Using GPAW with PBEsol, we calculate the formation energy of 13 crystals that contain zirconium, one at a time, until one reaches -2.8455 eV/atom within 0.1000 eV/atom.

From earlier calculations, the candidates have the following values of mean nearest-neighbour distance.

```
candidate,structure,mean nearest-neighbour distance (Å)
ZrHfAsC,P4/mmm,2.526
Zr2TaVSi4,Pmmm,2.590
ZrTiSn2O6,P4/mmm,2.129
BaZrAl2O6,I-42m,2.019
Zr3Au,Pm-3n,2.803
CaZr2SnO6,P4/mmm,2.213
ZrSiGe,F222,2.683
Zr3Ti3SiGe2,P-62m,2.662
ZrHfGe2O8,Pm,1.840
ZrTiWN3,P3m1,2.149
Zr3C,R-3c,2.282
CaZr2PbO6,Pmm2,2.098
ZrVTeS7,P1,2.301
```

Earlier results for crystals that contain zirconium show that those with a larger mean nearest-neighbour distance mostly have a higher formation energy, which guides our choice among them.

Our first calculation, for BaZrAl2O6, yields -2.9743 eV/atom.

Since the value falls short, we try CaZr2PbO6, whose mean nearest-neighbour distance is larger at 2.098 Å. It gives -2.9088 eV/atom.

This crystal is the one we were looking for, and the search ends here after two runs.